At what strain along [001] under uniaxial stress does the band gap of MgO (rock salt) reach 4.47 eV, within 0.01 eV? We answer this with LDA calculations in Elk. Relaxation of the structures had been done with PBEsol ahead of these runs. The settings open to us are limited to -1, 0, +1 and +2 %.

The first run, at 0 %, gives 4.62 eV. Too high, but a single run gives no direction, so we added a run at -1 %. It gives 4.66 eV. That step went the wrong way, so we tried +1 %, on the other side, which gives 4.55 eV. The last two points, joined by a straight line, meet the target at about +2.5 %. We used +2 %, the nearest setting, which gives 4.47 eV. That meets the tolerance, and the search finishes after four runs.